The question was which of 12 crystals that contain oxygen comes to a volume per atom of 12.15 Å³, within 0.30 Å³. I calculated the volume per atom one candidate at a time with MACE-MPA-0 in MACE.

I started from the known mean atomic mass of each candidate, listed in the table below.

\begin{tabular}{lrr}
\hline
candidate & structure & mean atomic mass (u) \\
\hline
BaYAg2O5 & P4/mmm & 58.00 \\
Lu2Pb2O7 & Fd-3m & 79.67 \\
Al2SnPbO6 & I-42m & 47.59 \\
Lu4S3O3 & Pm & 84.41 \\
TiHgCO & P3m1 & 69.12 \\
BaSrZrHfO6 & Pmmm & 59.07 \\
Zr2TiPb3O9 & Amm2 & 66.39 \\
NaLaRu2O6 & Amm2 & 46.00 \\
ZrPbSeO2 & P4/mmm & 81.88 \\
ZnSnO3 & Ibam & 46.42 \\
CaCO3 & R3m & 20.02 \\
NbNO & I4\_1md & 40.97 \\
\hline
\end{tabular}

Earlier results for crystals that contain oxygen show that those with a higher mean atomic mass mostly have a larger volume per atom, and I used this to guide the choice.

1. My first choice was BaYAg2O5, and its volume per atom turned out to be 15.10 Å³.
2. Since the result was above the target, I moved to NbNO, with a lower mean atomic mass of 40.97 u, and got 13.53 Å³.
3. On a straight line through the previous two points the target falls at a mean atomic mass of about 26.00 u. Taking the nearest candidate left, CaCO3 (20.02 u), gave 12.10 Å³.

That makes this crystal the one being looked for, and the search stops here.